The question here is at which thickness of a film with (100) faces the electron affinity of GaAlP2 (P-4m2) reaches 4.08 eV, within 0.04 eV. Calculations with HSE06@PBE in GPAW are used to answer it. Structural relaxation had already been done with PBE, and the calculations use those structures. Only the settings 5.8, 9.7, 13.6 and 17.5 Å were available for the runs.

Starting at 13.6 Å, the calculation gives 4.19 eV. Since the value is too high and one run alone cannot show the direction, a second run follows at 5.8 Å, giving 4.84 eV. With the last step in the wrong direction, 17.5 Å on the other side comes next, giving 4.09 eV. Here the tolerance is met, and the search stops after three runs in total.